We ask which of 10 crystals of space group R-3m has a mean nearest-neighbour distance of 2.823 Å, within 0.010 Å. The mean nearest-neighbour distance is calculated with EAM in LAMMPS 22 Jul 2025, one candidate at a time. Each candidate's mean atomic mass, known beforehand, appears in the table below.

| candidate | mean atomic mass (u) |
|---|---|
| Zr2Ta3 | 145.1 |
| Ni3Ag2 | 78.4 |
| Al7Cu | 31.6 |
| NiAu | 127.8 |
| Fe5Cu3 | 58.7 |
| PtW | 189.5 |
| AlNi2Cu4Pt | 74.2 |
| Fe2Pt3 | 139.4 |
| Co3Ni3Cu2 | 60.0 |
| AlCoAg2 | 75.4 |

Earlier results for crystals of space group R-3m show that those with a higher mean atomic mass mostly have a larger mean nearest-neighbour distance. This trend guides the choice among the candidates.

Starting with Al7Cu, we obtain a mean nearest-neighbour distance of 2.783 Å.

Since the value is too low, we move to a crystal with a higher mean atomic mass, namely Fe5Cu3 at 58.7 u. Its result is 2.559 Å.

Contrary to the expected tendency, Fe5Cu3 lies further from the target. The mean atomic mass alone does not decide the outcome, and we continue. Being below the target, this result leads us to Fe2Pt3, which has a higher mean atomic mass of 139.4 u. The calculation returns 2.588 Å.

Being below the target, this result leads us to PtW, which has a higher mean atomic mass of 189.5 u. The calculation returns 2.816 Å.

The search thus ends with this crystal, which matches the target of 2.823 Å within the tolerance. In total it took four runs.